The question is which of 12 crystals of space group C2 has a minimum optical phonon frequency of 51.0 cm⁻¹, within 3.0 cm⁻¹. The minimum optical phonon frequency is calculated for one candidate at a time with GFN1-xTB in tblite.

Earlier calculations provide the mean nearest-neighbour distance for every candidate. These values are given in the following table.

| candidate | mean nearest-neighbour distance (Å) |
|---|---|
| In2AsP | 2.593 |
| AlGa2As2P | 2.423 |
| TaSi5Ge6 | 2.448 |
| ZrTi5C2N2 | 2.049 |
| In7As2P5 | 2.588 |
| Al5As2P3 | 2.388 |
| Al5Ga2As7 | 2.427 |
| Al3Ga4As7 | 2.440 |
| Al2GaIn2P5 | 2.417 |
| HfTi5C2N2 | 2.050 |
| B5As2P3 | 1.993 |
| Si5Ge6Sn | 2.466 |

For crystals of space group C2, the minimum optical phonon frequency is mostly lower where the mean nearest-neighbour distance is larger, according to earlier results. This relation informs the selection.

The first candidate is ZrTi5C2N2, with a calculated minimum optical phonon frequency of 134.2 cm⁻¹. The result lies above the target. Moving to a larger mean nearest-neighbour distance, the next candidate is Al5As2P3 (2.388 Å), which gives 103.2 cm⁻¹. This is above the target, so a crystal with a larger mean nearest-neighbour distance is taken next. The choice is In2AsP, whose mean nearest-neighbour distance is 2.593 Å, and it gives 30.7 cm⁻¹. On a linear estimate from the last two results, the target corresponds to a mean nearest-neighbour distance of about 2.536 Å. The nearest remaining candidate is In7As2P5, with 2.588 Å. It gives 49.3 cm⁻¹. This lies within the tolerance, and the crystal is accordingly the one being looked for.